Among 12 crystals of space group Pa-3, we look for one with a lattice parameter a of 6.18 Å, to within 0.07 Å. Candidates are calculated one after another with LDA in Quantum ESPRESSO.

Known in advance for every candidate: the mean atomic mass.

| candidate | mean atomic mass (u) |
|---|---|
| RuSe2 | 86 |
| FeS2 | 40 |
| WS2 | 83 |
| PdS2 | 57 |
| WSe2 | 114 |
| GeS2 | 46 |
| NiAs2 | 70 |
| MgO2 | 19 |
| CdTe2 | 123 |
| AlSb | 74 |
| CdS2 | 59 |
| MnS2 | 40 |

Earlier results for crystals of space group Pa-3 show that those with a higher mean atomic mass mostly have a larger lattice parameter a. This guides the choice of the next candidate. The first candidate is CdTe2. Its lattice parameter a comes out at 7.05 Å. Too high, so a lower mean atomic mass is chosen: RuSe2, at 86 u. Result: 5.88 Å. Too low, so a higher mean atomic mass is chosen: WSe2, at 114 u. Result: 6.11 Å. The tolerance is met, and the search ends with this crystal.